Searching crystals that contain gallium for a given minimum direct gap

Among 11 crystals that contain gallium, I looked for one with a minimum direct gap of 3.185 eV, within 0.100 eV, calculating one at a time with r2SCAN in VASP 6.6.1. From calculations done before, the formation energy of each candidate is as follows:

| candidate | structure | formation energy (eV/atom) |
|---|---|---|
| AlGaInP3 | P3m1 | −0.5129 |
| GaAsO3 | R3m | −1.6258 |
| LuAlGa2Se6 | R3 | −0.9494 |
| Al3Ga2In3N8 | Pm | −0.7743 |
| GaInAg2Se4 | I-4 | −0.5363 |
| Sc3Al3Ga5BN12 | P31m | −1.1369 |
| Ga4SbAsP2 | I-42m | −0.3857 |
| ScGaO3 | C2/m | −2.9088 |
| TaGaPt | half-Heusler | −0.6958 |
| Lu3GaO6 | R3 | −3.3633 |
| AlGa3Ag4Te8 | C2 | −0.3656 |

Among crystals that contain gallium, a higher formation energy has mostly gone with a smaller minimum direct gap in earlier results. That steered which candidate I picked next.

Starting with Sc3Al3Ga5BN12, I got a minimum direct gap of 2.701 eV. That is too low, so the next candidate needed a lower formation energy: ScGaO3, with −2.9088 eV/atom. It gave 4.629 eV. Going by a straight line through the last two results, a formation energy of about −1.5817 eV/atom should hit the target. That made GaAsO3, with −1.6258 eV/atom, the next choice, and it gave 4.103 eV. The search has come to an end without a match. Going by the results so far and the rule that guided the search, the crystal we want should have a formation energy between −1.6258 eV/atom and −1.1369 eV/atom, but none of the untried candidates falls in that range. The closest I got was Sc3Al3Ga5BN12, at 2.701 eV.